# Searching crystals of three elements for a target effective electron mass

Among 12 crystals of three elements, I looked for one with an effective electron mass of 0.29 mₑ, within 0.02 mₑ. I calculated the effective electron mass with LDA in CP2K, one candidate at a time. Earlier calculations give the band gap for all candidates. I list them below.

\begin{tabular}{lrr}
\hline
candidate & structure & band gap (eV) \\
\hline
Al5BiSb4 & R3m & 1.030 \\
BiSBr & Pnma & 1.694 \\
Cd4TeS3 & P-43m & 0.515 \\
YAl2N3 & Cmc2\_1 & 2.127 \\
Ge3SnO8 & C2/m & 1.567 \\
AlGa2Sb3 & P3m1 & 0.361 \\
Al4GaN5 & R3m & 2.834 \\
Al4SbAs3 & P-43m & 0.775 \\
Mg4OF6 & P4\_2/nmc & 5.165 \\
Sn2CO6 & C2 & 1.855 \\
Ga3AsP2 & Cm & 0.994 \\
Al4GaSb5 & R3m & 0.729 \\
\hline
\end{tabular}

Earlier results show that, among crystals of three elements, a larger band gap mostly goes with a larger effective electron mass. This guided which candidate I tried next.

I calculated Ga3AsP2 first. The result was 0.16 mₑ.

The result was below the target, so the next run was YAl2N3, with its larger band gap of 2.127 eV. It gave 0.57 mₑ.

From a linear estimate through the last two results, the target lies near a band gap of 1.353 eV. The closest remaining candidate is Ge3SnO8, at 1.567 eV. It gave 0.23 mₑ.

The last two results place the target at a band gap of about 1.666 eV on a straight line. Nearest among the remaining crystals is BiSBr (1.694 eV), which gave 0.36 mₑ.

After four runs, I stopped the search without a match. Judging from the results so far and the rule that guided the search, the wanted crystal should have a band gap between 1.567 eV and 1.694 eV, but none of the untried candidates lies in that range. The closest result was that of Ge3SnO8, at 0.23 mₑ.